The aim is to find the biaxial strain in the (010) plane at which the density of AlGa3AsP3 (Cm) reaches 3.86 g/cm³, within 0.01 g/cm³. Calculations with PBEsol in VASP are used to answer this. Runs can be performed at -1.5, 0, +1.5 and +3 %, and at no settings in between.

The first run, at 0 %, gives 4.03 g/cm³. At this point the result is too high. It is known that stretching a crystal usually lowers its density. This points the search toward +1.5 %, where the value is 3.95 g/cm³.

According to a straight line through the previous two runs, the target lies at about +3.2 %. At +3 %, the setting closest to this, the calculation gives 3.86 g/cm³. That value is close enough to the target of 3.86 g/cm³, and no further runs are needed.